The question is which biaxial strain in the (110) plane gives HfN (rock salt) a density of 13.33 g/cm³, within 0.03 g/cm³. It was answered by calculations with PET-MAD-S 1.6 in UPET. Calculations are available only at the following settings: -1.2, 0, +1.2 and +2.4 %.

A first calculation at 0 % yields 13.76 g/cm³. The value so far is too high. Since stretching a crystal usually lowers its density, the next setting to try is +1.2 %, which gives 13.55 g/cm³.

A straight-line estimate through the last two runs lands at about +2.5 %. Since +2.4 % is the nearest available setting, that was run next, giving 13.34 g/cm³. This is within the tolerance of the target, so the search stops here after three runs.